This section follows a search among 8 crystals of space group P1 for a volume per atom of 21.57 Å³, within 0.60 Å³, in which the candidates are calculated one at a time with LDA in SIESTA 5.4.2.

Each candidate's mean atomic mass is known beforehand, as the following table shows.

```
candidate,mean atomic mass (u)
SbAsP2,65
GaIn2Se3,89
Zn2Cd4Te5S,104
YSc2GaN4,38
YSc2InN4,44
Ga6As3PN2,59
YSc2AlN4,33
Sc2TaNbO8,41
```

The candidates are chosen with a rule drawn from earlier results for crystals of space group P1, in which those with a higher mean atomic mass have mostly shown a larger volume per atom.

The search starts with YSc2GaN4, and the result is 11.53 Å³.

This is too low, so a crystal with a higher mean atomic mass comes next: SbAsP2, whose mean atomic mass is 65 u. It gives 21.50 Å³.

This meets the target 21.57 Å³ within the tolerance, and the search among the crystals concludes after two runs.